## Searching among crystals that contain nickel for a crystal with a given Debye temperature

I search 11 crystals that contain nickel for a Debye temperature of 496 K, allowing 10 K. One candidate at a time, I compute the Debye temperature with r2SCAN in the unnamed plane-wave code.

I use the known mean atomic mass of the candidates, given in the following table.

```
candidate      structure  mean atomic mass (u)
NiPdSn2            P-3m1                   101
NbAl5Ni2          I4/mmm                    43
AlNi2AgTe4         I-42m                    95
Ta2Ni             I4/mcm                   140
Ni3Pd         Cu3Au type                    71
Ta6AlNi             Pm-3                   146
SrTiNiAs2          I-4m2                    69
VNi2                Immm                    56
ZrNiP2            P4/nmm                    53
ZrNiGe      half-Heusler                    74
Al3NiCu             P3m1                    41
```

Earlier results for crystals that contain nickel show that those with a higher mean atomic mass mostly have a lower Debye temperature. I use this to choose the next candidate. I start with Ta6AlNi, whose Debye temperature comes out as 323 K. Too low. I move to a lower mean atomic mass and choose NiPdSn2 (101 u), which gives 276 K. The value for NiPdSn2 moved the wrong way. The mean atomic mass is clearly not the only thing that counts, and I continue. Since that falls short, I pick NbAl5Ni2, with the lower mean atomic mass of 43 u. Its result is 595 K. A straight line through the last two results puts the target at a mean atomic mass of about 61 u. Of the crystals left, VNi2 comes nearest (56 u), and it gives 502 K. This is the crystal I was looking for, found after four runs.